Pressure needed to reach a target minimum optical phonon frequency in ZnO (P4_2/mnm)

Using SevenNet-l3i5 in SevenNet 0.13.0, we determine at which pressure the minimum optical phonon frequency of ZnO (P4_2/mnm) comes to 29 cm⁻¹, within 1 cm⁻¹. For this question, results exist at 0, 1.5, 3, 4.5 and 6 GPa only.

We begin at 0 GPa, where the calculation gives 48 cm⁻¹. The search began at one boundary of the settings, where the value proved too high. Moving to the only side left, it tries 1.5 GPa and finds 44 cm⁻¹.

Drawing a straight line through the last two points gives about 7.1 GPa for the target. The nearest setting we can use is 6 GPa. It gives 28 cm⁻¹. The value of 28 cm⁻¹ at 6 GPa meets the target of 29 cm⁻¹, so the search is complete after three runs.

For reference, the runs described in this section are listed below in the order they were performed.

```json
[
  {"pressure (GPa)": 0, "min. optical phonon at Γ (cm⁻¹)": 48},
  {"pressure (GPa)": 1.5, "min. optical phonon at Γ (cm⁻¹)": 44},
  {"pressure (GPa)": 6, "min. optical phonon at Γ (cm⁻¹)": 28}
]
```